## Selection among crystals that contain germanium by effective hole mass

Which of 13 crystals that contain germanium has an effective hole mass of 0.43 mₑ, within 0.03 mₑ? Candidates were calculated one after another with SCAN in VASP. Prior to these calculations, all structures were relaxed with rev-vdW-DF2. Values of the band gap from earlier calculations are available for all candidates and are collected in the table below.

```
candidate	structure	band gap (eV)
GeSnSe2	Cmc2_1	0.33
Ge3SnTeSe3	Pm	0.37
GeSnO2	Cmc2_1	1.76
GeSnSe2	P2_1/m	0.66
Ge2BiSbTe5	P3m1	0.31
GeSnS2	Pmc2_1	1.08
GeSnO2	P2_1/m	1.38
ScGe2SbTe5	P3m1	0.37
ScGe2SbSe5	P3m1	0.69
ZnGeSn2O4	Cm	1.28
GeSb2Te2Se2	R3m	0.31
GeSnO2	Pmc2_1	0.86
GeSnSe2	Pmc2_1	0.81
```

The choice of the next candidate was based on earlier results for crystals that contain germanium, in which a larger band gap mostly accompanies a larger effective hole mass.

Starting with Ge2BiSbTe5, we obtain an effective hole mass of 0.04 mₑ.

With the value below the target, we turned to GeSnSe2 (P2_1/m), whose band gap is larger at 0.66 eV, giving 0.24 mₑ.

From the last two results, a straight line meets the target at a band gap of roughly 0.99 eV. Among those left, GeSnS2 (Pmc2_1) is nearest with 1.08 eV, and its result is 0.56 mₑ.

Assuming a linear relation between the last two points, the target corresponds to a band gap of roughly 0.91 eV. Among the candidates left, GeSnO2 (Pmc2_1) is closest at 0.86 eV, and it yields 0.55 mₑ.

Being too high, the value calls for a smaller band gap. For GeSnSe2 (Pmc2_1), with 0.81 eV, the result is 0.36 mₑ.

With the results in hand and the search rule applied, the wanted crystal is expected to have a band gap between 0.81 eV and 0.86 eV. Among the candidates not yet tried, none lies in that range, and the search therefore ends here. The closest value was found for GeSnSe2 (Pmc2_1), namely 0.36 mₑ.